The aim is the biaxial strain in the (0001) plane that brings the minimum direct gap of Ge2Sb2Te5 (P-3m1) to 0.335 eV, within 0.006 eV. Calculations with LDA in GPAW 26.7.0 answer this. The calculations use structures previously relaxed with rev-vdW-DF2. Calculations are available only at -1.2, 0, +1.2 and +2.4 %.

The first run, at 0 %, gives 0.310 eV. This falls short of the target, and a single point does not show which way to move. A run at -1.2 % gives 0.333 eV. This meets the target within tolerance, which ends the search.